### Search over biaxial strain in the (0001) plane for a chosen density of states near the Fermi level of FeCl2 (P-3m1)

Aim of these runs: find the biaxial strain in the (0001) plane at which the density of states near the Fermi level of FeCl2 (P-3m1) comes to 0.760 states/eV per atom within 0.009 states/eV per atom. Method: LDA, program: GPAW. I did not relax the structures with the method used for these numbers. They were relaxed with rev-vdW-DF2 first. The settings available to me are -3, -2, -1 and 0 %, and no others.

I start at −1 %, which gives 0.875 states/eV per atom.

Too high, and the direction is unknown after one run. Second run at 0 %: 0.947 states/eV per atom.

A straight line through the last two runs reaches the target at about −2.6 %. The nearest available setting is −3 %, which gives 0.763 states/eV per atom.

The result matches the target of 0.760 states/eV per atom closely enough, so I end the search.